Our goal was a lattice parameter a of 6.5738 Å, within 0.0600 Å, for Si (diamond). The question was which share of Si replaced by Sn gave this, and we found out by calculation with PBEsol in SIESTA. We could only run calculations at 0, 37.5, 62.5, 75 and 100 %, so we limited the search to these settings.

As a starting point we chose 75 %. The result was 6.2947 Å. That was too low. To learn which way the value changed, we ran a second calculation at 37.5 %, which gave 5.8790 Å. Because the last step went the wrong way, we turned around and tried 100 %. The result was 6.5689 Å. Since this was close enough to the target of 6.5738 Å, no further runs were needed.